## Memo: strain along [110] under uniaxial stress needed to reach a target volume per atom for CsCl (rock salt)

Target: a volume per atom of 40.82 Å³ for CsCl (rock salt), within 0.02 Å³. The setting varied is strain along [110] under uniaxial stress, and the volume per atom is calculated with PBEsol using Quantum ESPRESSO. Only the following settings can be checked: -2, -1, 0, +1 and +2 %.

A first calculation at 0 % returns 40.87 Å³. The value so far is too high. Since stretching a crystal usually gives it more volume, the next run moves to -1 %, which gives 40.76 Å³. For the neighbouring settings -1 % and 0 %, the results sit on either side of 40.82 Å³, but neither lies within tolerance. The search closes here without a match. Nearest is 0 % at 40.87 Å³, and linear interpolation suggests about -0.5 %.